The aim was to identify the biaxial strain in the (100) plane at which Lu2AsPO8 (I-4m2) has an in-plane stress of -3.6 GPa, within 0.6 GPa. To this end, PBEsol calculations were carried out with VASP. The available settings are restricted to -1.6, -0.8, +0.8 and +1.6 %.

A value of 5.7 GPa resulted from the initial run at +1.6 %. The value obtained so far was too high. Since more stretching needs more tensile stress, the search moved to -0.8 %, which gave -3.3 GPa. This is within the tolerance, and the search was therefore ended.